This search looks for the biaxial strain in the (010) plane that brings the band gap of HfSi2SnO8 (P2) to 2.90 eV, to within 0.01 eV, using PBE calculations in SIESTA. Runs are available only at the following settings: -1, 0, +1 and +2 %.

The search starts at +1 %, where the result is 2.80 eV. With one result too low and no direction known, the next run goes to +2 %. It gives 2.73 eV. The linear estimate from the last two runs is about −0.4 %. The run at 0 %, the closest available setting, gives 2.86 eV. A straight line through the last two runs reaches the target at about −0.6 %. The nearest available setting is −1 %, which gives 2.90 eV. The run at −1 %, with 2.90 eV, meets the target of 2.90 eV. In total the search needed four runs.